Which of 10 crystals that contain tin has a volume per atom of 11.67 Å³, within 0.50 Å³? The volume per atom is calculated with LDA in VASP 6.6.1, one candidate at a time. We already know the mean atomic mass of every candidate. The values are listed here.

```
candidate             mean atomic mass (u)
BaSrTiSnO6 (P4mm)                     48.8
Sn3Pb4Se7 (R-3m)                     124.1
Sr2TiSnO6 (P4mm)                      43.8
Li6Zn2Ni6GeSn (Fmm2)                  44.7
InAuPdSn (F-43m)                     134.2
MgZnSn2O6 (R3)                        42.3
CdSnO3 (R-3)                          55.8
CuAuSn2 (P-3m1)                      124.5
InAgSn (Cm)                          113.8
CoCuAgSn (F-43m)                      87.3
```

The choice follows a trend seen in earlier results for crystals that contain tin. Those with a higher mean atomic mass mostly have a larger volume per atom.

For CuAuSn2, the first candidate, the volume per atom is 19.79 Å³. Since the result is too high, CdSnO3 comes next. Its mean atomic mass of 55.8 u is lower. The calculation gives 12.68 Å³. A straight line through the last two results puts the target at a mean atomic mass of about 46.0 u. Of the crystals left, Li6Zn2Ni6GeSn comes nearest, with 44.7 u. It gives 11.56 Å³. This crystal meets the target of 11.67 Å³. No more candidates need testing.